Which of these 14 crystals that contain arsenic has a density of 7.258 g/cm³, within 0.200 g/cm³? We'll check them one by one, using r2SCAN+D3(BJ) in GPAW 26.7.0. We don't have to calculate the mean atomic mass. It's already known for every candidate:

| candidate | mean atomic mass (u) |
|---|---|
| AlBAs2 (Pmm2) | 46.91 |
| AlGa3As2P2 (Cm) | 55.99 |
| WAsBr (P6_3mc) | 112.89 |
| GaInAs2 (R3m) | 83.60 |
| Ba2AuAs (Heusler) | 136.64 |
| Al3AsP2 (P3m1) | 36.30 |
| In2BSb2As (P3m1) | 93.15 |
| Ca3AsP (Pmm2) | 45.23 |
| Al3As2P (P3m1) | 43.63 |
| Li2CuAs (Heusler) | 38.09 |
| Al3GaAs2P2 (P3m1) | 45.31 |
| Al2InAs2P (I-4m2) | 58.27 |
| As2TeC2 (P-3m1) | 60.29 |
| Al3SbAs2 (P3m1) | 58.76 |

Earlier results for crystals that contain arsenic show a pattern. Those with a higher mean atomic mass mostly have a higher density. We use that to pick the next candidate.

First candidate: As2TeC2. Result: 6.148 g/cm³.

The value is too low, so we move to a higher mean atomic mass. We take GaInAs2 (83.60 u) and get 5.495 g/cm³.

The rule of thumb didn't hold for GaInAs2. Its result is further from the target. The mean atomic mass alone doesn't decide it. We carry on. In2BSb2As follows, chosen for its higher mean atomic mass of 93.15 u. Result: 5.815 g/cm³.

From the last two points, a straight line gives a mean atomic mass of roughly 136.21 u. Ba2AuAs is closest among the rest, at 136.64 u. We get 7.209 g/cm³.

That is close enough to 7.258 g/cm³. We are done after four runs.